Finding which of the 11 crystals that contain silver has an elastic constant C44 of 34.1 GPa, within 3.0 GPa, meant calculating the candidates one after the other, which I did with PBEsol in the unnamed code.

For each candidate, the formation energy is known from earlier calculations. Here they are:

| candidate | structure | formation energy (eV/atom) |
|---|---|---|
| AgIr2W | P4/mmm | 0.0021 |
| CuAgIrRu | P4mm | 0.1583 |
| CuAg2Rh | P4/mmm | 0.2167 |
| BeAg2GeS4 | I-4 | −0.4619 |
| CuAgGe2 | P-3m1 | 0.1029 |
| ZnCuAgSiS4 | I-4 | −0.5344 |
| Ba2Ag2SbP | P-6m2 | −0.7558 |
| In2Ag2SnSb | P-4m2 | 0.0009 |
| TiGa2Ag | I-4m2 | −0.2062 |
| AgPtMo6 | Pm-3 | 0.1116 |
| CuAgRu | P3m1 | 0.3419 |

In earlier results for crystals that contain silver, the ones with a higher formation energy mostly have a higher elastic constant C44 too, so I picked candidates with that in mind. The first candidate was CuAg2Rh, with an elastic constant C44 of 75.1 GPa. That is too high, so next I took a crystal with a lower formation energy: In2Ag2SnSb, whose formation energy is 0.0009 eV/atom. It gave 2.3 GPa. A straight line through the last two results puts the target at a formation energy of about 0.0952 eV/atom. Of the crystals left, CuAgGe2 comes nearest, at 0.1029 eV/atom, and it gave 34.0 GPa. This is therefore the crystal the search was meant to find, reached after three runs.